Task: find which of 14 crystals of space group I-42m that contain sulfur has a minimum direct gap of 0.695 eV, within 0.080 eV. The minimum direct gap is calculated for one candidate at a time with PBEsol in Quantum ESPRESSO. The table lists the volume per atom for each candidate, taken from earlier calculations.

| candidate | volume per atom (Å³) |
|---|---|
| Na2SrPbS4 | 25.45 |
| TaCu3S4 | 18.08 |
| Na3AsS4 | 26.86 |
| HfCu2HgS4 | 20.64 |
| TiCu4S4 | 16.62 |
| HfZnAu2S4 | 21.74 |
| Na2SrSiS4 | 23.03 |
| Ag3AsS4 | 21.92 |
| ZnCu2GeS4 | 18.10 |
| NbCu3S4 | 18.10 |
| Na2SrSnS4 | 24.91 |
| TiCu2HgS4 | 19.61 |
| Na2SrGeS4 | 23.62 |
| ScZn2CuS4 | 19.73 |

The choice is guided by earlier results for crystals of space group I-42m that contain sulfur: a larger volume per atom there mostly comes with a larger minimum direct gap.

The first candidate is Na2SrSiS4, with a minimum direct gap of 3.048 eV. Since the value is too high, the next candidate is TaCu3S4, whose volume per atom is smaller (18.08 Å³). Result: 0.715 eV. With this crystal the target 0.695 eV is met, and the search ends after two runs.